### The density of Al6GaN7 (R3m) as a function of the pressure

This section asks which pressure gives Al6GaN7 (R3m) a density of 3.686 g/cm³, within 0.020 g/cm³. Each run is a PBEsol calculation in VASP. The choice is restricted to the settings 0, 5, 10 and 20 GPa, since runs are possible at these values only.

Our first run is at 20 GPa and gives 4.010 g/cm³.

So far the value is too high. Since pressure raises the density, the next run moves to the side that this points to, with 10 GPa, and gives 3.857 g/cm³.

From a linear estimate based on the last two runs, the target lies at about -1.2 GPa. Running at 0 GPa, the nearest available setting, yields 3.685 g/cm³.

This is close enough to the target of 3.686 g/cm³, within the tolerance, and the search ends after three runs.